## Finding a crystal with a set band gap among crystals of space group R-3c

Among 13 crystals of space group R-3c, we look for one with a band gap of 4.419 eV, to within 0.200 eV. Calculations use LDA in VASP, one candidate per run.

The table below lists the formation energy for each candidate, taken from earlier calculations.

```
candidate,formation energy (eV/atom)
Au2Cl3,-0.16
YAlO3,-3.78
Ga2O3,-2.25
LuYO3,-3.89
Al2O3,-3.49
ScBO3,-3.40
In2O3,-1.93
Lu2O3,-4.10
LiNO3,-1.37
SeO3,-0.62
ScAlO3,-3.63
LaCoO3,-2.67
YCrO3,-3.09
```

We choose candidates with one rule in mind: in earlier results for crystals of space group R-3c, those with a higher formation energy mostly had a smaller band gap. For LiNO3, the first crystal calculated, the band gap is 3.082 eV. Because the result is too low, Ga2O3 is calculated next. Its formation energy of -2.25 eV/atom is lower, and it yields 2.995 eV. Ga2O3 does not follow the rule of thumb: its result lies further from the target. Other things besides the formation energy matter, and the search continues. Because the result is too low, YCrO3 is calculated next. Its formation energy of -3.09 eV/atom is lower, and it yields 0.190 eV. The rule of thumb fails for YCrO3, whose result moved away from the target. The formation energy alone does not settle it, so we keep going. Because the result is too low, Lu2O3 is calculated next. Its formation energy of -4.10 eV/atom is lower, and it yields 4.545 eV. The value is within the tolerance, so the search ends with this crystal after four runs.